Here the target is a volume per atom of 13.971 Å³ for Zn2CdO3 (Cmc2_1), within 0.020 Å³, and the quantity we vary is the biaxial strain in the (001) plane. Calculations are done with PBE in the unnamed code. Keep in mind that calculations are available only at 0, +1, +2 and +3 %, so the answer has to be one of these settings.

We start at 0 % and obtain 13.653 Å³. So far the result is too low. Recall that stretching a crystal usually gives it more volume. Following that, we try +2 % next and obtain 13.873 Å³.

A straight line through the last two runs reaches the target at about +2.9 %. The nearest available setting is +3 %, which gives 13.962 Å³. The target is met within the tolerance, and the search is complete.

For reference, here are all the runs in the order they were carried out.

```
strain (%)  volume per atom (Å³)
0                         13.653
2                         13.873
3                         13.962
```